At which strain along [100] under uniaxial stress does the volume per atom of MoAsP (Cm) reach 15.68 Å³, within 0.01 Å³? Calculations with PBEsol in VASP are used to find it. Calculations are limited to 0, +0.8, +1.6 and +2.4 %.

A first calculation at 0 % yields 15.46 Å³.

Because stretching a crystal usually gives it more volume, a value that is too low calls for a move toward +0.8 %. That run gives 15.53 Å³.

The last two results, joined by a straight line, reach the target at about +2.51 %. At +2.4 %, the nearest available setting, the result is 15.68 Å³.

This matches the target within tolerance. Three runs in total.